Tuning the mean nearest-neighbour distance of YSc4GaN6 (C2) by share of Sc replaced by Al

For YSc4GaN6 (C2), the mean nearest-neighbour distance depends on the share of Sc replaced by Al. This search finds the share of Sc replaced by Al that gives a mean nearest-neighbour distance of 2.23 Å, within 0.01 Å. The calculations are done with MACE-MPA-0 in MACE 0.3.16. Runs are possible only at the following settings: 0, 25, 50 and 100 %.

The starting setting is 50 %. The calculated value there is 2.10 Å. The result lies below the target. The direction of change is not yet known. The next run, at 0 %, gives 2.22 Å. The result matches the target of 2.23 Å within the tolerance. No further runs are needed.